**Progress on adjusting share of Zn replaced by Mg to bring the lattice parameter a of Zn4SeS3 (Amm2) to a target value**

The question for Zn4SeS3 (Amm2) is at which share of Zn replaced by Mg its lattice parameter a reaches 3.95 Å, within 0.01 Å. We answer it with PBE calculations in VASP. The available settings are 0, 25, 50 and 75 %, and any answer must come from this list.

A first run at 0 % yields 3.90 Å. The first run already used the setting at the end of the range, and its value came out too low. Only settings on one side remain, so the next run used 50 %, which gave 3.98 Å. Drawing a straight line through the last two results puts the target at roughly 31 %. The next run was therefore at 25 %, the nearest available setting, and gives 3.95 Å. This result is inside the tolerance, so the search is complete.